Searching crystals that contain nitrogen for a target band gap

The search is for a crystal among 9 crystals that contain nitrogen whose band gap is 0.60 eV, within 0.10 eV. Candidates are calculated one at a time with r2SCAN+rVV10 in the unnamed plane-wave code.

Previous calculations provide the mean nearest-neighbour distance for all candidates.

```
candidate,structure,mean nearest-neighbour distance (Å)
YAl2N3,P-3m1,2.1377
Si3N4,I-43d,1.7417
YSc4N5,Immm,2.2454
ScInN2,P3m1,2.1519
AlGa5N6,P3m1,1.9264
Al2Ga3InN6,P31m,1.9259
Hf2InN,P6_3/mmc,2.4462
CdSiN2,P-6m2,1.9385
Y7ScIn4N12,I4/mmm,2.3638
```

The choice of candidates rests on earlier results for crystals that contain nitrogen: in these, a larger mean nearest-neighbour distance usually comes with a smaller band gap. Hf2InN is taken first, with a result of 0.00 eV. This is too low, so a crystal with a smaller mean nearest-neighbour distance comes next: Y7ScIn4N12, with a mean nearest-neighbour distance of 2.3638 Å. It gives 0.56 eV. This crystal meets the target, and the search ends after two runs.